Target: a lattice parameter a of 6.0055 Å, within 0.0300 Å. Candidates: 9 crystals of space group I-42d. Method: LAK in VASP 6.6.1, one candidate at a time.

Each candidate's mean atomic mass is already known. It is listed below.

```
candidate  mean atomic mass (u)
GaAuTe2                     130
AgBS2                        46
CdSiAs2                      73
MgGeN2                       31
SiGe2Pb                      95
SiPbP2                       74
AlAuTe2                     120
CdPbP2                       95
InAgSe2                      95
```

The search relies on a rule for crystals of space group I-42d. From earlier results, those with a higher mean atomic mass mostly show a larger lattice parameter a.

The search begins with SiGe2Pb, which gives 6.0647 Å. The result is above the target. Next is SiPbP2, whose mean atomic mass is lower, at 74 u. It gives 6.6973 Å. The result for SiPbP2 moved away from the target, against the rule of thumb. So mean atomic mass is not all that counts. The search goes on. With the result too high, MgGeN2 is chosen for its lower mean atomic mass of 31 u. It yields 4.6907 Å. This is too low. So a crystal with a higher mean atomic mass is next: CdSiAs2, with 73 u. It gives 6.0211 Å. This crystal is the match. The search took four runs.